The question was at which thickness of a film with (0001) faces the surface energy of VSi2 (P6_222) reached 2.350 J/m², within 0.004 J/m². It was answered with PBEsol calculations in Quantum ESPRESSO. Runs were available for 4.2, 6.3, 8.4 and 10.6 Å, and only for these.

The first run, at 10.6 Å, gave 2.430 J/m². The value from the first run was too high. That run had used an extreme setting, so all remaining settings lay on one side of it, and 6.3 Å came next, giving 2.412 J/m².

A further step in the same direction, to 4.2 Å, gave 2.348 J/m². Since this met the target within the tolerance, the search was complete after three runs.